**Which strain along [100] under uniaxial stress gives H4C9N2O (C2/m) the uniaxial stress we want?**

We want to know at which strain along [100] under uniaxial stress the uniaxial stress of H4C9N2O (C2/m) comes to −0.22 GPa, allowing 0.02 GPa either way. r2SCAN+D3(BJ) calculations in the unnamed plane-wave code will tell us. Keep in mind that runs exist for -2, -1, +1 and +2 % only.

We start at −1 % and get −0.10 GPa.

At this point the result is too high, and more stretching needs more tensile stress. The search therefore continues with −2 %, which yields −0.22 GPa. We are within the tolerance now, so the search stops here after two runs.